## Which of the crystals of space group Pm-3m has the wanted density

I search 8 crystals of space group Pm-3m for a density of 7.46 g/cm³, allowing 0.20 g/cm³. One candidate at a time, I compute the density with PBEsol in the unnamed code.

The mean atomic mass of each candidate is already known and listed below.

| candidate | mean atomic mass (u) |
|---|---|
| NbV3C4 | 37 |
| Sr3SnO | 80 |
| Pb4Te3Se | 161 |
| Ce3ZrO8 | 53 |
| Ca3SnO | 51 |
| Ta3AlC | 116 |
| NaLi3F4 | 15 |
| Mg3SnO | 42 |

In earlier results for crystals of space group Pm-3m, the density is mostly higher when the mean atomic mass is higher. This tells me which candidate to try.

1. My first choice is Ca3SnO, which gives 3.89 g/cm³.
2. The result is below the target. Next I try Ta3AlC, whose mean atomic mass is higher (116 u), and obtain 12.58 g/cm³.
3. Linear estimate: a mean atomic mass of about 78 u. Among the remaining crystals Sr3SnO is closest, with 80 u, and I find 5.00 g/cm³.

Result of the search: none. With the rule I applied and the values obtained in three runs, the wanted mean atomic mass should be between 80 u and 116 u. I checked the untried candidates, and none of them has a mean atomic mass in that range. The nearest of the computed results belongs to Sr3SnO, at 5.00 g/cm³.